The shear strain between [100] and [010] at which the minimum direct gap of Zr3HfO8 (Pmm2) attains 3.94 eV, to within 0.01 eV, is to be determined. For this purpose, calculations are carried out with PBEsol using VASP 6.6.1. The settings open to calculation are restricted to 0, +1.5, +3 and +4.5 %.

At 0 %, the first run yields 4.19 eV.

A value that is too high was obtained in the first run, which used the end point of the range of settings. The remaining settings all lie on one side of it, and +3 % is taken next. It gives 4.04 eV.

From a straight line through the two most recent results, the target is expected at about +5.0 %. At +4.5 %, the closest setting available, 3.94 eV is obtained.

The deviation from the target of 3.94 eV is within the tolerance, so the search stops here, after three runs in all.